This search determines the pressure that brings the volume per atom of CdS (zinc blende) to 26.41 Å³, within 0.20 Å³. Calculations use PBE and are performed in the unnamed plane-wave code. Runs are available only at the following settings: -2, -1, 0 and 7 GPa.

The initial calculation at −2 GPa yields 27.11 Å³.

Because pressure lowers the volume per atom, and the value obtained so far is too high, the search moves to −1 GPa. This run gives 26.54 Å³. The result agrees with the target of 26.41 Å³ within the tolerance. The search is complete after two runs.